Calculations with LCBOP in LAMMPS are used to find the biaxial strain in the (001) plane at which C (diamond) has a density of 3.554 g/cm³, to within 0.005 g/cm³. No settings other than -1.5, -1, -0.5 and 0 % were considered in the runs.

The search is started at 0 %, which gives 3.521 g/cm³. It is known that stretching a crystal usually lowers its density. As the current value is too low, -0.5 % is run next and gives 3.552 g/cm³. This result lies within the tolerance, so no further runs are made.